Target: a density of states near the Fermi level of 0.513 states/eV per atom, within 0.010 states/eV per atom, for one of 11 crystals of space group I-4m2. Calculations are done one at a time with HSE06 in the unnamed code. Each candidate already has a calculated mean nearest-neighbour distance. These are:

```
candidate   mean nearest-neighbour distance (Å)
Nb4CN2                                     2.15
Ti4CN2                                     2.06
Zr4CN2                                     2.25
BaMgIn3                                    3.08
SrCuPdGe2                                  2.68
BaMgAl3                                    2.90
In2AuBiSe2                                 2.69
Hf4CN2                                     2.24
SrCuAuGe2                                  2.70
SrZnCuGe2                                  2.69
BaMgGa3                                    2.85
```

Guide for the choice: in earlier results for crystals of space group I-4m2, a larger mean nearest-neighbour distance mostly comes with a lower density of states near the Fermi level.

The first calculation, for SrCuAuGe2, gives 0.274 states/eV per atom.

To bring the value up, Nb4CN2 is chosen (mean nearest-neighbour distance 2.15 Å, smaller). Result: 0.361 states/eV per atom.

The result lies below the target. The next candidate therefore has a smaller mean nearest-neighbour distance: Ti4CN2, at 2.06 Å, which gives 0.512 states/eV per atom.

Match found. The search ends with this crystal.